Which pressure yields the wanted volume per atom in Ru (hcp)

Which pressure gives Ru (hcp) a volume per atom of 13.492 Å³? A deviation of up to 0.030 Å³ is accepted. The volume per atom is calculated with GFN1-xTB in tblite. Runs are possible only at 0, 2.5, 5, 7.5 and 10 GPa.

The first setting tried is 0 GPa. It yields 14.054 Å³. The value so far is too high. Since pressure lowers the volume per atom, the next setting is 2.5 GPa. It gives 13.895 Å³.

Assuming a straight line through the last two runs, the target falls at about 8.8 GPa. The nearest setting, 10 GPa, gives 13.488 Å³. The target is 13.492 Å³, and this result lies within the tolerance. We stop here.